## Target band gap: a search through crystals that contain indium

This search covers 11 crystals that contain indium. It looks for a band gap of 0.25 eV, within 0.06 eV. Each run is a PBEsol calculation in the unnamed code for a single candidate. The mean atomic mass is available for all candidates. The table shows it.

| candidate | structure | mean atomic mass (u) |
|---|---|---|
| Al2InB3SbAs5 | Cm | 58.13 |
| Ga2In2Bi2SbAs | R3m | 122.97 |
| YSc2In2N5 | R3m | 47.85 |
| GaIn5SbN5 | P3m1 | 69.63 |
| Al2GaIn3As4P2 | P1 | 69.15 |
| LaIn2BiO6 | R32 | 67.35 |
| InAu12Sb3 | Fmm2 | 177.73 |
| Ba10Al10InBi | Pmm2 | 89.41 |
| AlInAu2O4 | R-3m | 74.97 |
| Al2GaInP4 | P3m1 | 45.30 |
| YScAl2In2N6 | Pm | 41.79 |

Earlier results cover crystals that contain indium. Within this group, the band gap is mostly smaller when the mean atomic mass is higher. This trend guides the next choice.

The first calculation is for YSc2In2N5. The result is 1.17 eV. The last result is too high. A crystal with a higher mean atomic mass is next. This is Ba10Al10InBi, with a mean atomic mass of 89.41 u. It gives 0.00 eV. A linear estimate from the last two results gives a mean atomic mass of about 80.53 u. The closest remaining candidate is AlInAu2O4, with 74.97 u. Its result is 0.00 eV. The result falls short. The search moves to a lower mean atomic mass. The candidate is Al2InB3SbAs5, at 58.13 u. The result is 0.26 eV. The tolerance is met. This crystal is the result of the search.